The goal is to find the biaxial strain in the (0001) plane at which the density of C (P6_3/mmc) comes to 2.259 g/cm³, give or take 0.006 g/cm³. The tool for this is GFN1-xTB, run in tblite. The calculations could be run only at 0, +1, +2 and +3 %.

We start at 0 %. The result is 2.345 g/cm³. A known effect guides the next step: stretching a crystal usually lowers its density. The value so far is too high. So the search moves to +2 %. That run gives 2.260 g/cm³. That is within the tolerance, so the search ends here.